Task: find which of 11 crystals that contain gallium has a minimum optical phonon frequency of 48.6 cm⁻¹, within 4.0 cm⁻¹. The minimum optical phonon frequency is calculated for one candidate at a time, with PET-OMat-S in UPET 0.3.1.

The candidates and their bulk modulus, as found in earlier calculations, are as follows.

| candidate | structure | bulk modulus (GPa) |
|---|---|---|
| Cr3GaN | Pm-3m | 196.45 |
| AlGaNiRu | P4mm | 168.52 |
| Ga3In4P7 | R3m | 64.22 |
| GaIn2P3 | P3m1 | 62.24 |
| AlGaB2N4 | Pm | 233.95 |
| CaGa2Te4 | Cccm | 23.34 |
| Al5GaP5N | Cm | 86.99 |
| HfNbGa4 | Pmmm | 102.88 |
| GaAs | wurtzite | 57.82 |
| Al3Ga2As5 | R3m | 63.73 |
| AlGa3Au2P6 | Cm | 70.73 |

For crystals that contain gallium, earlier results show a trend: those with a higher bulk modulus mostly have a higher minimum optical phonon frequency. The search uses this.

We start with AlGaNiRu. Result: 140.3 cm⁻¹.

Too high, so we look for a lower bulk modulus. GaAs has 57.82 GPa. It gives 52.4 cm⁻¹.

This is the crystal that was looked for. The search ends after two runs.